Searching crystals of space group P3m1 for a target mean nearest-neighbour distance

Which of 14 crystals of space group P3m1 has a mean nearest-neighbour distance of 2.32 Å, within 0.03 Å? The mean nearest-neighbour distance is calculated with r2SCAN in GPAW, one candidate at a time.

The mean atomic mass of each candidate is already known and is listed below.

<table>
<tr><th>candidate</th><th>mean atomic mass (u)</th></tr>
<tr><td>AlBP2</td><td>25</td></tr>
<tr><td>Au2BrCl</td><td>127</td></tr>
<tr><td>MgSn2O3</td><td>52</td></tr>
<tr><td>YScInN3</td><td>48</td></tr>
<tr><td>Ga3InSb3As</td><td>96</td></tr>
<tr><td>CdSn2Te2Se</td><td>114</td></tr>
<tr><td>NaLi5Sb2</td><td>38</td></tr>
<tr><td>Si5GeSn2</td><td>56</td></tr>
<tr><td>MgZn2S3</td><td>42</td></tr>
<tr><td>Ga7InP8</td><td>53</td></tr>
<tr><td>MgSiP2</td><td>29</td></tr>
<tr><td>Zn4TeSeS2</td><td>67</td></tr>
<tr><td>Si7Sn9</td><td>79</td></tr>
<tr><td>Si2GeC</td><td>35</td></tr>
</table>

In previous results for crystals of space group P3m1, the mean nearest-neighbour distance is mostly larger when the mean atomic mass is higher. That trend guides which candidate to try.

1. First calculated: MgSiP2, giving 2.27 Å.
2. The result is too low. We move to a crystal with a higher mean atomic mass, Si2GeC (35 u), which gives 2.04 Å.
3. The calculation for Si2GeC moved away from the target. The mean atomic mass does not decide everything, and the search continues from here. Since the value lies below the target, we take Zn4TeSeS2, whose mean atomic mass is higher at 67 u. Its result is 2.39 Å.
4. The linear estimate from the last two results is a mean atomic mass of about 61 u. The closest remaining candidate is Si5GeSn2 (56 u). It gives 2.45 Å.
5. Si5GeSn2 does not follow the rule of thumb: its result is further from the target. Other factors besides mean atomic mass play a part, so we go on. Since the value lies above the target, we take MgZn2S3, whose mean atomic mass is lower at 42 u. Its result is 2.35 Å.

This crystal is the one that was looked for, so the search stops here.